The task is to bring the density of Si3C2 (Imm2) to 3.03 g/cm³, within 0.02 g/cm³, by changing the pressure. Each run is a PBE calculation in SIESTA. The choice is limited to 0, 5, 10, 15 and 20 GPa. A run at a setting in between is not possible.

Our first calculation is at 10 GPa. It yields 3.13 g/cm³. The last run gives a value that is too high. The next setting follows from the fact that pressure raises the density. It is 0 GPa, and it gives 2.88 g/cm³. We draw a straight line through the last two results. It meets the target near 6.0 GPa. We run at 5 GPa, the closest setting, and get 3.02 g/cm³. That is within the tolerance, so the search stops here.